Among 9 films with (10-10) faces, we are looking for a surface energy of 0.346 J/m², within 0.080 J/m², calculating one candidate after another with PBE in the unnamed code. From previous calculations we know the mean nearest-neighbour distance for every candidate. Here they are:

```
candidate           crystal structure    film  mean nearest-neighbour distance (Å)
BaCu(10-10)                  P6_3/mmc   3.9 Å                                 2.74
LiMgP(10-10)                    P-62m  11.3 Å                                 2.53
Mn3Ga2InNi6(10-10)              P-3m1   3.6 Å                                 2.39
ZrHf2Ta3N6(10-10)               P-62m  13.7 Å                                 2.17
TlBiTe2(10-10)                   R-3m   6.6 Å                                 3.08
Al5GaAs6(10-10)                  P31m   6.1 Å                                 2.45
Ga6Sb3AsP2(10-10)                P31m  12.5 Å                                 2.46
TaNb2N3(10-10)                    R32   4.4 Å                                 2.11
HfAl2(10-10)                 P6_3/mmc  13.6 Å                                 2.74
```

Among films with (10-10) faces, a larger mean nearest-neighbour distance has mostly gone with a lower surface energy in earlier results, so that is our guide here.

The search opens with ZrHf2Ta3N6(10-10). Its surface energy is 2.349 J/m².

Too high. Going to a larger mean nearest-neighbour distance, we tried BaCu(10-10) (2.74 Å) and got 0.580 J/m².

The result is above the target, so the next pick has a larger mean nearest-neighbour distance. That is TlBiTe2(10-10), with 3.08 Å, and it gives 0.324 J/m².

This is the one we were looking for, found after three runs.